Out of 12 crystals that contain magnesium, the search looks for one with an elastic constant C12 of 91 GPa ± 3 GPa. Each candidate is calculated in turn with SevenNet-0 in SevenNet. The table below lists, for each candidate, the formation energy obtained in earlier calculations.

| candidate | structure | formation energy (eV/atom) |
|---|---|---|
| Mg2HfSnO6 | R3 | -2.663 |
| Mg2Hg3SeS4 | R3m | -0.605 |
| MgSiAs2 | I-42d | -0.324 |
| MgPtO2 | R-3m | -1.412 |
| Mg2HfGeO6 | R3 | -2.662 |
| MgCu2SiO4 | P-3m1 | -1.377 |
| Mg2ZrGeO6 | R3 | -2.585 |
| Mg4Se3S | P-43m | -1.291 |
| MgZn2GeO4 | P-42m | -1.525 |
| MgAg | CsCl type | -0.235 |
| Mg2ZnCdO4 | R-3m | -1.928 |
| Mg2Ni3B | R-3m | -0.264 |

Among crystals that contain magnesium, a higher formation energy has mostly gone with a lower elastic constant C12 in earlier results, and the search uses this as a guide.

The search starts with MgAg, which gives 57 GPa.

Too low, so the search moves to a lower formation energy. Mg4Se3S, with -1.291 eV/atom, gives 41 GPa.

The result for Mg4Se3S moved away from the target, contrary to the rule of thumb. The formation energy therefore does not determine the outcome alone. Since the result is below target, Mg2HfSnO6 is chosen for its lower formation energy of -2.663 eV/atom. It gives 114 GPa.

As the result exceeds the target, the next candidate should have a higher formation energy. MgZn2GeO4, with -1.525 eV/atom, yields 93 GPa.

The search therefore ends with this crystal, having required four runs in total.